The target is a density of 9.46 g/cm³, with a tolerance of 0.30 g/cm³. There are 15 crystals that contain tantalum to choose from. Each density comes from an r2SCAN calculation in VASP. The table below gives the known mean atomic mass of every candidate.

<table>
<tr><th>candidate</th><th>mean atomic mass (u)</th></tr>
<tr><td>Ta3Al (P6_3/mmc)</td><td>142.5</td></tr>
<tr><td>TiTaNbN3 (P3m1)</td><td>60.6</td></tr>
<tr><td>ZrTa2C3 (P-3m1)</td><td>81.5</td></tr>
<tr><td>Ta2NbC3 (P-62m)</td><td>81.8</td></tr>
<tr><td>La2YTaO7 (Cmmm)</td><td>60.0</td></tr>
<tr><td>TaV3B4 (P-1)</td><td>47.1</td></tr>
<tr><td>TaCu (R-3m)</td><td>122.2</td></tr>
<tr><td>HfTa6NbC4 (Cm)</td><td>117.1</td></tr>
<tr><td>TaRu (Imma)</td><td>141.0</td></tr>
<tr><td>TaNbN2 (P-6)</td><td>75.5</td></tr>
<tr><td>La3Y3TaNbO14 (P1)</td><td>53.7</td></tr>
<tr><td>TiTaMoC3 (P3m1)</td><td>60.1</td></tr>
<tr><td>TaC2 (P6/mmm)</td><td>68.3</td></tr>
<tr><td>TaNb3As2P2 (C2)</td><td>83.9</td></tr>
<tr><td>LuYSc2Ta4O16 (C2)</td><td>55.6</td></tr>
</table>

Candidates are chosen with one trend in mind. In earlier results for crystals that contain tantalum, those with a higher mean atomic mass mostly show a higher density.

Candidate one is LuYSc2Ta4O16. Its calculated density is 7.96 g/cm³. The result is below the target. The next candidate should have a higher mean atomic mass. That is TaC2, at 68.3 u, which gives 12.34 g/cm³. From a straight line through the last two results, the mean atomic mass should be about 59.9 u. La2YTaO7, with 60.0 u, is the nearest one left. It gives 6.76 g/cm³. A linear estimate from the last two results points to a mean atomic mass near 64.0 u. The closest remaining candidate is TiTaNbN3 (60.6 u). Its result is 9.75 g/cm³. The result is within the tolerance of the target. This crystal is the answer, found after four runs.